Target: an electron affinity of 4.68 eV, within 0.05 eV. Candidates: 16 sheets that contain selenium. Method: PBE in GPAW 26.7.0 with local orbitals, one candidate at a time. Structure relaxation was done with PBEsol prior to the calculations listed here. The following table gives the known band gap of the candidates. All values are from earlier calculations.

| candidate | band gap (eV) |
|---|---|
| ZrHf2SeS5 | 0.818 |
| Zr2Hf2Se3S5 | 0.582 |
| HgBiSeS2 | 0.789 |
| Bi2Te2Se | 0.961 |
| ZrSeS | 0.508 |
| BiSb3Te2Se4 | 0.888 |
| BiSb3Te4Se2 | 0.763 |
| HgSbSeS2 | 1.042 |
| BiSbTeSe2 | 0.910 |
| TaHgSeS2 | 1.627 |
| ZrHf2Se4S2 | 0.454 |
| ZrHfSeS3 | 0.675 |
| NbHgSeS2 | 1.345 |
| Sc2Te2Se | 0.146 |
| HgPSeS2 | 1.748 |
| ZrHf2Se2S4 | 0.674 |

Earlier results for sheets that contain selenium show that those with a larger band gap mostly have a smaller electron affinity. This guides the choice.

1. Candidate 1 is Zr2Hf2Se3S5, with a result of 5.26 eV.
2. The result is above the target. Next is HgSbSeS2, whose band gap is larger, at 1.042 eV. It gives 4.65 eV.

This crystal is the match. The search took two runs.